We search 14 crystals of space group Imm2 for a density of states near the Fermi level of 0.135 states/eV per atom, allowing 0.010 states/eV per atom. One candidate at a time is calculated with PBE+D3 in CP2K 2026.2.

Known values of the mean atomic mass for the candidates are listed here.

| candidate | mean atomic mass (u) |
|---|---|
| Al3As2N | 41 |
| In2B3P5 | 42 |
| GeSn2Pb3 | 155 |
| Si2Ge3C | 48 |
| Si3GeC2 | 30 |
| In2AuSb3 | 132 |
| SrAl2In2 | 74 |
| Al2Ga3Sb3N2 | 66 |
| GePb3C2 | 120 |
| SrCuPbO3 | 68 |
| GeSn3C2 | 75 |
| In2B3As5 | 64 |
| Ga3As2N | 62 |
| CaAl2In2 | 65 |

Earlier results for crystals of space group Imm2 show that those with a higher mean atomic mass mostly have a higher density of states near the Fermi level. This guides the choice of the next candidate. We start with Al3As2N and obtain 0.030 states/eV per atom. Below the target: the next choice is SrAl2In2, with a higher mean atomic mass of 74 u, giving 0.263 states/eV per atom. Joining the last two results by a straight line gives a mean atomic mass of about 56 u. Among those left, Ga3As2N, at 62 u, is nearest. Its result is 0.035 states/eV per atom. The result is too low. With a higher mean atomic mass of 68 u, SrCuPbO3 is next and gives 0.131 states/eV per atom. This crystal is the one sought, and the search ends.